Solving for biaxial strain in the (0001) plane: the volume per atom of GaN (wurtzite)

We look for the biaxial strain in the (0001) plane that brings the volume per atom of GaN (wurtzite) to 11.836 Å³ within 0.030 Å³, using Stillinger-Weber in LAMMPS. The set of possible settings consists of 0, +1.2, +2.4 and +3.6 % and nothing in between.

We start at 0 % and obtain 11.483 Å³. The current result is too low. We use the fact that stretching a crystal usually gives it more volume and choose +2.4 % as the next setting. This run gives 11.848 Å³. With this run the target 11.836 Å³ is met within the tolerance. The search is complete after two runs. Interpolating between the runs, exactly 11.836 Å³ would occur at about +2.32 %.